For Si3Sn (P3m1), the task is to tune the pressure until the lattice parameter a is 3.92 Å to within 0.01 Å. The calculations were done with GFN1-xTB in tblite. Keep in mind that runs are only possible at 0, 1.5, 3 and 6 GPa, so the answer has to be one of those settings.

At 0 GPa, the first calculation comes out at 4.04 Å.

The current value is too high, and pressure usually shortens the lattice parameters. That makes 1.5 GPa the sensible next step. It gave 4.01 Å.

The linear estimate from the last two runs is about 6.0 GPa. I used the nearest available setting, 6 GPa, and got 3.92 Å.

That sits within the tolerance of the target, so no further runs are needed. Total: three runs.